## Search over strain along [001] under uniaxial stress for a target minimum direct gap in ScTaO4 (P2/c)

At which strain along [001] under uniaxial stress does the minimum direct gap of ScTaO4 (P2/c) come to 4.019 eV, within 0.010 eV? We answer this with PBE runs in VASP. The setup allows runs at -1.5, 0, +1.5 and +3 % and at no other settings.

The run at +3 % gives 3.864 eV. The first run sits at an end of the available settings and comes out too low. That leaves settings on one side only. Next is +1.5 %, which gives 3.948 eV. From the last two runs a straight line gives roughly +0.2 %. We take 0 % as the nearest setting. Result: 4.022 eV. The result falls within the tolerance, and the search ends.